The aim was to find the pressure at which the effective hole mass of NaLuTi2O6 (Amm2) came to 1.400 mₑ, within 0.007 mₑ. The runs used AM05 in Quantum ESPRESSO. Before these calculations, the crystal structures had been relaxed with PBE. Only a fixed set of settings was available for the simulations: 0, 2.5, 5 and 7.5 GPa.

The search began at 0 GPa, which gave 1.530 mₑ. An extreme setting opened the search and produced a value above the target. The next step therefore went the only way left, to 2.5 GPa, where the result was 1.479 mₑ. Drawing a straight line through the two latest results suggested about 6.4 GPa. The nearest setting, 7.5 GPa, gave 1.399 mₑ. This result fell within the tolerance, so no further runs were needed. In all, the search took three runs.